Search over pressure for a specified change in volume per atom of BiFeO3 (R3c)

This memo sets out a search for the pressure giving BiFeO3 (R3c) a change in volume per atom of −8.27 % within 0.30 %, using PBE calculations in VASP. Only the settings 2.5, 5, 7.5 and 10 GPa are available for calculation.

At 7.5 GPa the result is −6.41 %. The value is above the target. With only one point the direction is unknown, so we tried 2.5 GPa, which gives −2.47 %. Drawing a straight line through the two most recent results puts the target near 9.9 GPa. At 10 GPa, the closest available setting, the result is −8.06 %. That lies within tolerance, and no further runs are needed.